The aim is to find the biaxial strain in the (100) plane at which GeO2 (rutile) has a density of 6.33 g/cm³, to within 0.01 g/cm³. Runs are made with rigid-ion Morse in LAMMPS 22 Jul 2025. Possible runs are restricted to the settings -3.6, -2.4, -1.2 and 0 %.

At 0 % the result is 6.16 g/cm³. The value so far is too low. Since stretching a crystal usually lowers its density, the next setting should lie on the side that corrects this, so the next run uses −2.4 %. It gives 6.33 g/cm³. That is close enough to the target 6.33 g/cm³, and the search ends after two runs.